Among 17 crystals of three elements, a density of 5.22 g/cm³, within 0.20 g/cm³, is sought. Each candidate is calculated in turn with r2SCAN+D4 in VASP 6.6.1.

For all candidates the mean atomic mass is known and listed below.

```
candidate         structure  mean atomic mass (u)
AlNO4                   I-4                  17.5
MgAgSb               P4/nmm                  84.6
CaMg2As2              P-3m1                  47.7
AlPO4                   I-4                  20.3
ZnCdSe2                P3m1                  83.9
MgCd2Te3               P3m1                 105.3
GaBP2                 P-4m2                  35.6
BaMg2As2              P-3m1                  67.2
KCdF3      cubic perovskite                  41.7
InAgSe2                R-3m                  95.2
Ga2SeS                  R3m                  62.6
K4SeS                  R-3m                  44.6
AlGa2N3                P3m1                  34.7
Ga2SbN                P-4m2                  68.8
KCdSb                P4/nmm                  91.1
GaIn3Te4               P3m1                 115.6
Al4As3N                Amm2                  43.3
```

For crystals of three elements, earlier results link a higher mean atomic mass to a higher density in most cases. The choice follows this rule. BaMg2As2 is calculated first and gives 4.18 g/cm³. The value falls short of the target, so the next candidate has a higher mean atomic mass. KCdSb, at 91.1 u, gives 4.78 g/cm³. Drawing a straight line through the two most recent results points to a mean atomic mass of roughly 108.6 u. Among the candidates left, MgCd2Te3 lies closest, at 105.3 u, and its calculation returned 5.09 g/cm³. That is close enough to the target, and this crystal is the one looked for.